In this part we want to find the share of Te replaced by O at which the Poisson's ratio of ZnTe (zinc blende) reaches 0.3684, within 0.0030. To answer this we ran calculations with PBEsol in VASP. The runs were limited to 0, 25, 75 and 100 %, so no other settings were available to us.

We started at 0 % and got 0.2939. The value from the first run, at the extreme setting, was too low. With only one direction left to go, we moved on to 75 %. This run gave 0.3765. The runs at 0 % and 75 % enclose the target. At 25 %, between them, the result is 0.3686. That does it. 25 % gives 0.3686, and we reached the target of 0.3684 in three runs.

The table that follows gives each of these runs in the order they were performed.

\begin{tabular}{lr}
\hline
share replaced (\%) & Poisson's ratio \\
\hline
0 & 0.2939 \\
75 & 0.3765 \\
25 & 0.3686 \\
\hline
\end{tabular}